Identification of a crystal with a given transverse speed of sound from among crystals that contain niobium

Among 13 crystals that contain niobium, one is sought whose transverse speed of sound equals 3.093 km/s within 0.080 km/s. The candidates are calculated one after the other with PET-OMAD-S in UPET. For each candidate, the volume per atom has already been calculated. The values are as follows.

```
candidate    structure  volume per atom (Å³)
Nb8C5N            Cmmm                12.229
TaNbTe8           P422                28.767
HfNbCN          P4/mmm                11.252
KNbO2         P6_3/mmc                12.429
HfTaNb2C2         P3m1                14.255
Nb2Ge3C5           R3m                12.841
TiNbC2            P2/m                10.465
Nb3Au            Pm-3n                17.318
LaYNb2O8            C2                12.967
NbWSi3Ge          Amm2                14.245
TaNbMoP3           P-6                15.006
NbC        zinc blende                13.848
NbW3            P4/mmm                16.098
```

The choice is guided by earlier results for crystals that contain niobium: where the volume per atom is larger, the transverse speed of sound mostly takes a smaller value.

For LaYNb2O8, the first candidate, the calculation gives 2.971 km/s.

Since the value is too low, a candidate with a smaller volume per atom is chosen, namely Nb8C5N (12.229 Å³). The calculation gives 4.119 km/s.

The value is too high. Taking Nb2Ge3C5 next, whose volume per atom is 12.841 Å³ and thus larger, gives 3.627 km/s.

The search therefore ends without a match. On the evidence of the results so far and the rule that guided the search, the wanted crystal should have a volume per atom between 12.841 Å³ and 12.967 Å³, yet none of the untried candidates falls within that interval. The closest value obtained was that of LaYNb2O8, at 2.971 km/s.